The task is to find the pressure at which LiSbS2 (Pmmm) has a Fermi velocity of 5.312 ×10⁵ m/s, within 0.020 ×10⁵ m/s. The calculations are carried out with PBEsol in VASP 6.6.1. The runs are restricted to 0, 2, 4 and 8 GPa, and no other settings can be used.

A first run at 0 GPa yields 5.189 ×10⁵ m/s. At the extreme setting the value is too low. With no setting further out to try, the search has to continue on the opposite side, and 2 GPa is the next candidate. Its result is 5.309 ×10⁵ m/s. This result is close enough to the target, so no further runs are needed.